A target elastic constant C33 among crystals that contain titanium

Target: an elastic constant C33 of 317 GPa, within 10 GPa, among 9 crystals that contain titanium. Candidates were calculated one by one with PBEsol in the unnamed plane-wave code.

Earlier calculations give the formation energy of each candidate:

```json
[
  {"candidate": "TiNiSi4", "structure": "R-3m", "formation energy (eV/atom)": -0.426},
  {"candidate": "TiGa2Ag", "structure": "P-6m2", "formation energy (eV/atom)": -0.244},
  {"candidate": "ZrTi2WGe4", "structure": "I-4m2", "formation energy (eV/atom)": -0.268},
  {"candidate": "HfTi2CN2", "structure": "I4/mmm", "formation energy (eV/atom)": -1.548},
  {"candidate": "SrCaTi2O6", "structure": "P4/mmm", "formation energy (eV/atom)": -3.221},
  {"candidate": "Ti2N", "structure": "rutile", "formation energy (eV/atom)": -1.472},
  {"candidate": "ZrHf2TiN4", "structure": "P4mm", "formation energy (eV/atom)": -1.872},
  {"candidate": "TiB", "structure": "I4_1/amd", "formation energy (eV/atom)": -0.865},
  {"candidate": "TiCoCu2", "structure": "P4mm", "formation energy (eV/atom)": -0.121}
]
```

For crystals that contain titanium, earlier results show that a higher formation energy mostly goes with a lower elastic constant C33. The choice of candidate follows this.

We began with Ti2N, which gives 460 GPa.

The result is above the target, so we moved to TiNiSi4, whose formation energy is higher at -0.426 eV/atom. It gives 301 GPa.

The value is too low, so the next candidate, TiB, has a lower formation energy (-0.865 eV/atom). It yields 453 GPa.

The closest result was 301 GPa, obtained for TiNiSi4. That is not close enough, as the results and the guiding rule indicate a formation energy between -0.865 eV/atom and -0.426 eV/atom, and no candidate left untried lies in that range. The search therefore closes without a result.